Matching a target volume per atom among crystals of the CsCl type

This search looked for a crystal among 11 crystals of the CsCl type whose volume per atom came to 27.7 Å³ within 0.7 Å³, calculating each candidate in turn with PBE in the unnamed plane-wave code.

The mean atomic mass was already known for every candidate, as listed below.

| candidate | mean atomic mass (u) |
|---|---|
| RbCd | 98.9 |
| KPt | 117.1 |
| SiC | 20.0 |
| BeSn | 63.9 |
| TaN | 97.5 |
| MoS | 64.0 |
| GdSn | 138.0 |
| AuCl | 116.2 |
| BBi | 109.9 |
| OsSi | 109.2 |
| BiB | 109.9 |

For crystals of the CsCl type, earlier results showed that the volume per atom was mostly larger where the mean atomic mass was higher. The search made use of this.

1. The first candidate, BiB, gave a volume per atom of 18.9 Å³.
2. The value lay below the target. GdSn, with a higher mean atomic mass of 138.0 u, was calculated next and gave 28.0 Å³.

This was the crystal that had been looked for, and the search ended.